Which share of Nb replaced by Ta brings the formation energy of Hf2Nb3CN4 (Cm) to -1.361 eV/atom, within 0.003 eV/atom? PBEsol calculations in GPAW are made at several settings to find out. Runs are available only at 0, 33.3, 66.7 and 100 %.

The run at 33.3 % comes first and gives -1.348 eV/atom. The value is above the target. To find the direction, a second run is made at 66.7 %, giving -1.323 eV/atom. Because the last change moved away from the target, the next run goes to 0 % and yields -1.362 eV/atom. This meets the target of -1.361 eV/atom within the tolerance, and the search stops after three runs.